# Which strain along [0001] under uniaxial stress gives Cu6Au (R-3m) the wanted mean nearest-neighbour distance

Finding the strain along [0001] under uniaxial stress at which the mean nearest-neighbour distance of Cu6Au (R-3m) is 2.5375 Å, within 0.0007 Å, took several PET-OMat-S calculations in UPET, which I describe below. Runs are possible only at -1.5, -1, -0.5 and 0 %, so that is the set of settings to choose from.

The first run, at 0 %, gave 2.5506 Å. Since the value was too high and stretching a crystal usually moves its atoms apart, the sensible next step was -1 %. It gave 2.5415 Å. A straight line through the last two runs reaches the target at about -1.44 %, and the nearest setting available is -1.5 %, which gave 2.5371 Å. Since this lies within the tolerance, the search was complete after three runs.